This section determines the strain along [010] under uniaxial stress that brings the mean nearest-neighbour distance of InAgBi (Imm2) to 3.0843 Å, to within 0.0005 Å, using PBEsol as implemented in GPAW. Calculations are available only at the settings -2, -1, 0, +1 and +2 %.

A first calculation at 0 % gives a value of 3.0779 Å. The value so far is too low. Since stretching a crystal usually moves its atoms apart, the next run used +2 %, which gave 3.0854 Å. The target lies between the results at 0 % and +2 %, so the next run is made at +1 %, between the two. It gives 3.0828 Å. The search ends without a suitable setting. The target of 3.0843 Å falls between the results for the neighbouring settings +1 % and +2 %, yet both lie outside the tolerance. The nearest result is that of +2 %, at 3.0854 Å, and linear interpolation places the target at about +1.6 %.